Matching the band gap of Ge3N4 (I-43d) to a goal through the share of Ge replaced by Si

At what share of Ge replaced by Si does the band gap of Ge3N4 (I-43d) come to 4.540 eV, within 0.100 eV? Calculations with HSE06@PBE in GPAW answer this. Before these calculations, all structures were relaxed with PBEsol. The available settings are limited to 0, 33.3, 50, 83.3 and 100 %.

The first run, at 83.3 %, gives 5.163 eV.
Since the value is too high and one run shows no direction, we add a run at 100 %. It comes out at 5.555 eV.
Drawing a straight line through the last two results, we expect the target near 57 %. We take the closest available setting, 50 %, and get 4.472 eV.
The result is close enough to the target, so we are done after three runs.